### Selection of a crystal with a specified minimum direct gap from crystals that contain nitrogen

The question addressed was which of 10 crystals that contain nitrogen attains a minimum direct gap of 1.840 eV, within 0.100 eV. The minimum direct gap was calculated successively for single candidates, using LDA with the unnamed plane-wave code.

Values of mean nearest-neighbour distance from earlier calculations are collected below for all candidates.

\begin{tabular}{lrr}
\hline
candidate & structure & mean nearest-neighbour distance (Å) \\
\hline
NaNO3 & R-3c & 1.4580 \\
HfSi2GeSn2N8 & Pm & 1.8278 \\
HfSi5N8 & I-4 & 1.7459 \\
MgMoN2 & P6\_3/mmc & 2.1137 \\
In3BN4 & P3m1 & 1.9128 \\
AlB3N4 & P-6m2 & 1.5501 \\
Y2ScInN4 & R-3m & 2.3179 \\
Si2N2O & Cmc2\_1 & 1.6575 \\
BN & wurtzite & 1.5483 \\
MgSiN2 & R3m & 1.7698 \\
\hline
\end{tabular}

Among crystals that contain nitrogen, a larger mean nearest-neighbour distance has mostly been found together with a smaller minimum direct gap in earlier results. The choice of the next candidate is guided by this.

The first candidate was HfSi2GeSn2N8, for which a minimum direct gap of 1.653 eV was obtained. Since the last result was too low, a candidate with a smaller mean nearest-neighbour distance was taken. For MgSiN2 (1.7698 Å), 1.824 eV was obtained. This crystal is therefore the one that was sought, and the search is ended.